## Which of the crystals of three elements has the wanted minimum direct gap

Which of 16 crystals of three elements has a minimum direct gap of 2.422 eV, within 0.200 eV? We calculate the minimum direct gap with PBE in VASP, one candidate at a time. The following table shows the mean atomic mass, known in advance for every candidate.

```json
[
  {"candidate": "SnPb4Te5 (I4/mmm)", "mean atomic mass (u)": 158.55},
  {"candidate": "Cs5AuSb2 (R-3m)", "mean atomic mass (u)": 138.13},
  {"candidate": "Al2SbAs (R3m)", "mean atomic mass (u)": 62.66},
  {"candidate": "La4N2O3 (Pnnm)", "mean atomic mass (u)": 70.18},
  {"candidate": "SrMg2As2 (P-3m1)", "mean atomic mass (u)": 57.21},
  {"candidate": "KMgF3 (cubic perovskite)", "mean atomic mass (u)": 24.08},
  {"candidate": "YAgSe2 (P3m1)", "mean atomic mass (u)": 88.68},
  {"candidate": "Al3InSb4 (Amm2)", "mean atomic mass (u)": 85.35},
  {"candidate": "ScAl5N6 (R3)", "mean atomic mass (u)": 21.99},
  {"candidate": "K2BrCl (R-3m)", "mean atomic mass (u)": 48.39},
  {"candidate": "Cd5TeSe4 (I-4m2)", "mean atomic mass (u)": 100.55},
  {"candidate": "Mg3HgO4 (Cmmm)", "mean atomic mass (u)": 42.19},
  {"candidate": "KScO2 (R-3m)", "mean atomic mass (u)": 29.01},
  {"candidate": "KAgBr2 (P4/mmm)", "mean atomic mass (u)": 76.69},
  {"candidate": "YGaP2 (P3m1)", "mean atomic mass (u)": 55.14},
  {"candidate": "Sc2BN3 (P6_3mc)", "mean atomic mass (u)": 23.79}
]
```

The choice follows a trend from earlier results for crystals of three elements: those with a higher mean atomic mass mostly have a smaller minimum direct gap.

Starting with Al3InSb4, we find a minimum direct gap of 0.676 eV.

Too low, so we pick a crystal with a lower mean atomic mass, namely K2BrCl at 48.39 u. It yields 4.460 eV.

The last two points, on a straight line, place the target near a mean atomic mass of 68.30 u. We choose La4N2O3, whose mean atomic mass of 70.18 u comes closest, and obtain 2.305 eV.

The crystal thus fulfils the condition, and the search ends after three runs.